# Determination of the biaxial strain in the (111) plane at which CsLiCrO4 (F-43m) reaches a specified strain normal to the plane

This entry records the search for the biaxial strain in the (111) plane at which the strain normal to the plane of CsLiCrO4 (F-43m) reaches 1.1 %, within 0.2 %. Each run is a PBE calculation performed in the unnamed plane-wave code. Calculations are available only at the following settings: -3, -1.5, +1.5 and +3 %.

The search begins at -3 %, where the result is 2.4 %. So far the result is too high. It is known that a crystal that is stretched in a plane usually gets thinner across it. The search therefore moves to -1.5 %, which yields 1.1 %. This lies within the tolerance around the target of 1.1 %, and the search ends after two runs.